This workflow searches 11 films that contain germanium for one whose surface energy equals 1.2 J/m² to within 0.1 J/m², calculating candidates one after another with SevenNet-0+D3(BJ) in SevenNet 0.13.0.

The table below lists the mean nearest-neighbour distance of each candidate, as known from earlier calculations.

```
candidate          crystal structure    film  mean nearest-neighbour distance (Å)
SiGeN2O(100)                    P2_1  14.5 Å                                 1.69
Si3GeO8(100)                    Cmmm   9.1 Å                                 1.76
SiGe2Pb3C6(10-10)               P31m  10.4 Å                                 2.02
HfGeO4(010)                     Cmmm  10.0 Å                                 1.94
GeSnO4(001)                   P2_1/c   7.7 Å                                 1.90
Al2SiGeO7(010)                    Cm  11.8 Å                                 1.72
Ca4SiGe(101)                  P4/mmm   8.2 Å                                 3.05
LiGeBO4(100)                     I-4   9.0 Å                                 1.58
SiGeO4(001)                   P2_1/c   7.0 Å                                 1.70
Mg6SiGe2(100)                   Immm   4.5 Å                                 2.70
TiGeO4(010)                     Cmmm   6.4 Å                                 1.85
```

Among films that contain germanium, earlier results show that those with a larger mean nearest-neighbour distance mostly have a lower surface energy. This guides the choice of the next candidate. Beginning with SiGe2Pb3C6(10-10), the workflow obtains a surface energy of 0.9 J/m². This is too low, so the next candidate should have a smaller mean nearest-neighbour distance. The choice is SiGeO4(001), whose mean nearest-neighbour distance is 1.70 Å, and it gives 1.8 J/m². The linear estimate from the last two results is a mean nearest-neighbour distance of about 1.91 Å. Among those left, GeSnO4(001) lies closest (1.90 Å) and gives 1.6 J/m². Since the result lies above the target, a crystal with a larger mean nearest-neighbour distance is taken next: HfGeO4(010), at 1.94 Å, which gives 1.5 J/m². No crystal found in the search reaches 1.2 J/m², and the workflow therefore closes after four runs. Following the rule used to choose candidates, and in light of the values already computed, the mean nearest-neighbour distance of the wanted crystal is expected to lie between 1.94 Å and 2.02 Å. None of the untried candidates does, so the search ends with SiGe2Pb3C6(10-10)'s 0.9 J/m² as the closest result.